Exercise: setting the density of states near the Fermi level of ZnNi (P4/mmm) by changing the thickness of a film with (110) faces

In this exercise, we look for the thickness of a film with (110) faces at which ZnNi (P4/mmm) has a density of states near the Fermi level of 0.491 states/eV per atom, to within 0.005 states/eV per atom. The calculations use PBE in CP2K. In this exercise, calculations are limited to 3.8, 5.8, 7.7 and 9.6 Å.

The first run, at 5.8 Å, gives 0.522 states/eV per atom. That is too high. One run does not show which way to go, so the second run is at 3.8 Å. It gives 0.572 states/eV per atom. Going this way made things worse. On the other side, at 7.7 Å, the result is 0.491 states/eV per atom. That meets the target of 0.491 states/eV per atom within the tolerance, and the search ends.